Selecting crystals of the CsCl type that contain nickel by density

Among 10 crystals of the CsCl type that contain nickel, the target is a density of 7.582 g/cm³ to within 0.200 g/cm³. Calculations use MACE-MPA-0 in MACE and treat one candidate at a time. The following table gives the known mean atomic mass of every candidate.

<table>
<tr><th>candidate</th><th>mean atomic mass (u)</th></tr>
<tr><td>MnNi</td><td>56.8</td></tr>
<tr><td>MgNi</td><td>41.5</td></tr>
<tr><td>GaNi</td><td>64.2</td></tr>
<tr><td>InNi</td><td>86.8</td></tr>
<tr><td>NiGe</td><td>65.7</td></tr>
<tr><td>NiPd</td><td>82.6</td></tr>
<tr><td>AlNi</td><td>42.8</td></tr>
<tr><td>NiMo</td><td>77.3</td></tr>
<tr><td>NiSi</td><td>43.4</td></tr>
<tr><td>NiAu</td><td>127.8</td></tr>
</table>

Earlier results for crystals of the CsCl type that contain nickel show that those with a higher mean atomic mass mostly have a higher density. This guides the choice of candidates.

For InNi, the first candidate, the density comes out at 9.234 g/cm³. That is too high, so a crystal with a lower mean atomic mass comes next: NiGe, with a mean atomic mass of 65.7 u. It gives 8.290 g/cm³. The last two results, on a straight line, place the target near a mean atomic mass of 49.9 u. We take NiSi, the closest of the rest at 43.4 u, and obtain 6.473 g/cm³. A straight line through the last two results puts the target at a mean atomic mass of about 57.0 u. Of the remaining crystals, MnNi comes nearest (56.8 u) and gives 7.471 g/cm³. This is the crystal the search was looking for.